### Finding a crystal with the wanted Fermi velocity among crystals with the fluorite structure

I was looking for one among 11 crystals with the fluorite structure with a Fermi velocity of 9.2 ×10⁵ m/s, to within 0.3 ×10⁵ m/s. Each candidate was calculated in turn in GPAW 26.7.0 using rSCAN. Earlier calculations had given the volume per atom for every candidate, listed below.

\begin{tabular}{lr}
\hline
candidate & volume per atom (Å³) \\
\hline
HfH2 & 8.670 \\
PdSn2 & 22.703 \\
CoSi2 & 12.578 \\
ZrSe2 & 23.672 \\
GeSn2 & 27.626 \\
IrSn2 & 21.458 \\
NiSi2 & 13.050 \\
RhSn2 & 21.384 \\
RuSi2 & 14.984 \\
ZrH2 & 9.138 \\
TiH2 & 7.097 \\
\hline
\end{tabular}

Among crystals with the fluorite structure, earlier results showed volume per atom and Fermi velocity mostly rising together: a larger volume per atom usually meant a higher Fermi velocity. This guided the choice.

1. My first pick was ZrH2, with a result of 2.7 ×10⁵ m/s.
2. Too low, so I moved to a larger volume per atom and tried ZrSe2, whose volume per atom is 23.672 Å³. The result was 3.3 ×10⁵ m/s.
3. The result was below the target, so the next candidate needed a larger volume per atom. I chose GeSn2 (27.626 Å³), which gave 9.8 ×10⁵ m/s.

No untried candidate had a volume per atom between 23.672 Å³ and 27.626 Å³, which is where the results and the search rule placed the crystal we were after. I closed the search at that point. The closest value came from GeSn2, at 9.8 ×10⁵ m/s.